Tuning the band gap of ZnSe (zinc blende) by biaxial strain in the (001) plane

For ZnSe (zinc blende) I look for the biaxial strain in the (001) plane that brings the band gap to 2.383 eV within 0.002 eV. The runs are HSE06@PBE calculations done in GPAW 26.7.0. The structures used here had been relaxed beforehand with PBEsol, not with the method of the calculations themselves. The available settings are limited to -1.5, -0.75, 0, +0.75 and +1.5 %. No other settings can be run.

At +0.75 % the result is 2.300 eV. The value is below the target. A single run does not tell me the direction, so I try 0 % next and get 2.371 eV. The change was in the right direction but too small, so I take -1.5 % next and obtain 2.382 eV. The result falls inside the tolerance, and I stop the search at this point.